Screening crystals that contain arsenic for a given mean nearest-neighbour distance

Among 16 crystals that contain arsenic, one is sought whose mean nearest-neighbour distance equals 2.589 Å within 0.020 Å. Each candidate is calculated in turn with PET-MAD-S 1.6+D3(BJ) in UPET.

The table lists each candidate together with its mean atomic mass, which is already known.

```
candidate,mean atomic mass (u)
SbAsTeSe2 (P2/m),96
ZnSiAs2 (I-42d),61
GaIn4As5 (Imm2),90
WAsBr (P6_3mc),113
AlGaIn4As6 (Cm),84
Bi2SbAsTe5Se (Pm),133
Al6Sb3As2P (Cm),59
As2S3 (R-3m),49
Al2InAs3 (I-4m2),66
SbAsSeSI2 (P2_1),94
Ga3As2P (P6_3mc),65
Al2AsP (P3m1),40
GaAs (zinc blende),72
In2AsP (I-42d),84
GaIn2As2N (I-4m2),77
Al2Ga3Sb3As2 (Imm2),78
```

Earlier results for crystals that contain arsenic indicate that the mean atomic mass and the mean nearest-neighbour distance mostly rise together. Candidates with a higher mean atomic mass are therefore expected to have a larger mean nearest-neighbour distance.

The first calculation is made for GaIn4As5 and yields 2.555 Å. This is too low, so the next candidate should have a higher mean atomic mass: SbAsTeSe2, with 96 u. It gives 2.757 Å. From the last two results, a linear estimate puts the target at a mean atomic mass of about 91 u. The best match among the remaining candidates is SbAsSeSI2, with 94 u. It gives 2.594 Å. That result is within the tolerance, so this is the crystal that was sought.